## Finding the biaxial strain in the (001) plane that gives Cd2SeS (P-4m2) a chosen volume per atom

The biaxial strain in the (001) plane is adjusted until the volume per atom of Cd2SeS (P-4m2) lies within 0.04 Å³ of 26.26 Å³. Each run uses PBEsol as implemented in VASP. Each calculation must use one of the settings -3, -1.5, 0, +1.5 and +3 %. Settings outside this list are not available.

The search begins at 0 %, which gives 26.47 Å³. It is known that stretching a crystal usually gives it more volume. With the current value too high, this fixes the side on which the next setting lies. The run at -3 % gave 25.97 Å³.

A straight line through the last two runs reaches the target at about -1.3 %. The nearest available setting is -1.5 %, which gives 26.24 Å³. This value is within the tolerance. The search ends after three runs.